# Adjustment of strain along [100] under uniaxial stress for a prescribed density of ZnSiB2C (Pmn2_1)

The strain along [100] under uniaxial stress at which the density of ZnSiB2C (Pmn2_1) comes to 3.43 g/cm³, within 0.01 g/cm³, is sought. Calculations were performed with PBEsol in VASP. No settings other than -1.2, 0, +1.2 and +2.4 % were considered in the calculations.

First, a run at 0 % is performed, giving 3.40 g/cm³.

The next run used -1.2 %, which gave 3.43 g/cm³. This setting was chosen on the side indicated by physics, since stretching a crystal usually lowers its density and the preceding value was too low.

The target 3.43 g/cm³ is thereby reached within the tolerance, and no further runs were made.